Using UPET 0.3.1 with PET-OMat-S, the workflow calculates the minimum optical phonon frequency of 12 crystals of space group P31m one by one until it finds a value of 42 cm⁻¹, within 5 cm⁻¹.

Each candidate's bulk modulus has been calculated before, and the table below summarizes these results.

| candidate | bulk modulus (GPa) |
|---|---|
| AlGa2In3Sb6 | 39.84 |
| Al2Ga3InN6 | 165.97 |
| ZrRuSb | 136.48 |
| In6AsN5 | 101.15 |
| Sc2AlIn3N6 | 136.44 |
| Ga6AsN5 | 135.70 |
| Si5PbC6 | 182.99 |
| ZnCd5SeS5 | 53.06 |
| Al6AsN5 | 154.74 |
| ScAl2In3N6 | 142.44 |
| Al3GaB2Sb6 | 56.04 |
| Zn6Te3SeS2 | 51.47 |

Among crystals of space group P31m, earlier results show that those with a higher bulk modulus mostly have a higher minimum optical phonon frequency. This guides the choice of the next candidate.

The search starts with Si5PbC6, and the calculation gives 163 cm⁻¹. With the last result too high, Al3GaB2Sb6 is chosen next for its lower bulk modulus of 56.04 GPa. Its calculation gives 52 cm⁻¹. A straight line through the last two results puts the target at a bulk modulus of about 44.60 GPa. Of the remaining candidates, AlGa2In3Sb6 comes closest with 39.84 GPa, and it gives 33 cm⁻¹. A linear estimate based on the last two results points to a bulk modulus of about 47.51 GPa, so Zn6Te3SeS2, whose bulk modulus of 51.47 GPa is nearest among those left, is calculated next. It gives 45 cm⁻¹. Since the result lies within the tolerance around the target of 42 cm⁻¹, this crystal is the one sought, and the search is complete.